We have 12 elemental crystals and want the one whose Debye temperature is 340.3 K, give or take 10.0 K. Each candidate is calculated separately with PBE in VASP 6.6.1. Previous calculations have already provided the mean nearest-neighbour distance of all candidates, as shown here:

```
candidate  structure  mean nearest-neighbour distance (Å)
Cu               fcc                                2.568
In               hcp                                3.363
Au               hcp                                2.922
Ag               fcc                                2.933
Sb             Pm-3m                                3.116
Hf               fcc                                3.166
Li               hcp                                3.052
Zr            P6/mmm                                2.991
W                bcc                                2.758
Bi              R-3m                                3.108
Au            I4/mmm                                2.927
C            diamond                                1.547
```

For elemental crystals, previous results suggest that the mean nearest-neighbour distance and the Debye temperature tend to move in opposite directions. So a candidate with a larger mean nearest-neighbour distance is likely to have a lower Debye temperature.

The calculation for Au (hcp), the first candidate, gives 146.0 K. The result is below the target, so I moved to a crystal with a smaller mean nearest-neighbour distance, namely Cu (2.568 Å). That gives 349.9 K. So this crystal is the one, found after two runs.